This part of the work searches over biaxial strain in the (0001) plane for AlGaSbAs (R3m) until its density matches 4.62 g/cm³ to within 0.02 g/cm³, using PBEsol calculations in VASP 6.6.1. The available settings are -3, -1.5, 0, +1.5 and +3 %, and nothing in between can be run.

First up is the run at 0 %, which gives 4.74 g/cm³. So far the result is too high. Since stretching a crystal usually lowers its density, we moved to +1.5 % next, and that gave 4.63 g/cm³. This is close enough to the target of 4.62 g/cm³, and we stop after two runs.